### Finding the strain along [100] under uniaxial stress that gives MgZn2Te3 (Cm) a specified band gap

This problem asks for the strain along [100] under uniaxial stress that brings the band gap of MgZn2Te3 (Cm) to 1.181 eV, within 0.005 eV. Each run is a rev-vdW-DF2 calculation in VASP. The crystal structures had been relaxed with r2SCAN before these calculations. Calculations can be carried out only at the following settings: 0, +1, +2 and +3 %.

Starting at 0 %, the calculation gives 1.197 eV. The first run, at the extreme setting, gave a value that was too high, which leaves only one direction open. The run at +2 % comes next and yields 1.145 eV.

The straight line through the two most recent results meets the target at roughly +0.6 %. At +1 %, the nearest setting available, the result is 1.172 eV. No available setting meets the target of 1.181 eV. The neighbouring settings 0 % and +1 % bracket it, yet both results fall outside the tolerance. The nearest is +1 %, at 1.172 eV, and linear interpolation between the two places the target at about +0.6 %.